At what strain along [001] under uniaxial stress does Sr2Al5Ga3 (P2) arrive at a volume per atom of 21.010 Å³, give or take 0.020 Å³? The search below answers this with PBEsol calculations in GPAW 26.7.0. Because runs can only be performed at -3.6, -2.4, -1.2 and 0 %, the question comes down to choosing among these settings.

The search begins at 0 %, where the result is 21.365 Å³.
It is known that stretching a crystal usually gives it more volume. Since the value found so far is too high, the search shifts accordingly to -1.2 %, where the result is 21.255 Å³.
A linear estimate from the last two runs points to roughly -3.9 %, so the next run uses the nearest available setting, -3.6 %, and yields 21.019 Å³.
That falls inside the tolerance, which brings the search to a close.